At which biaxial strain in its plane does the ionisation energy of CrGeTe3 (single layer) come to 5.376 eV, within 0.020 eV? We answer this with calculations using TPSS in VASP. Runs are possible only at 0, +1.2, +2.4 and +3.6 %, and the search therefore stays within this set.

We begin with a run at 0 %. It gives 4.965 eV.
The first run uses the outermost setting and returns a value that is too low, so every remaining candidate lies on one side of it. The next run uses +2.4 % and gives 5.250 eV.
From a linear estimate through the last two points, the target lies at about +3.5 %. At the nearest setting, +3.6 %, we find 5.375 eV.
The value falls within the tolerance. We stop the search.